The aim is to establish the strain along [001] under uniaxial stress for which the volume per atom of ZnTe (zinc blende) lies within 0.01 Å³ of 27.47 Å³. To this end, runs at several settings were made with bond-order in LAMMPS. It should be understood that results can be obtained solely at -1.2, 0, +1.2 and +2.4 %.

The search begins at 0 %, where the value obtained is 27.39 Å³. The next run uses +2.4 % and gives 27.56 Å³. This setting was chosen because the value so far was too low, and stretching a crystal usually gives it more volume.

According to a straight line through the last two points, the target lies at about +1.1 %. Of the available settings, +1.2 % is nearest. It yields 27.47 Å³. The deviation from the target is within the tolerance, and the search ends here.

For reference, every run is collected below in the order of execution.

| strain (%) | volume per atom (Å³) |
|---|---|
| 0 | 27.39 |
| 2.4 | 27.56 |
| 1.2 | 27.47 |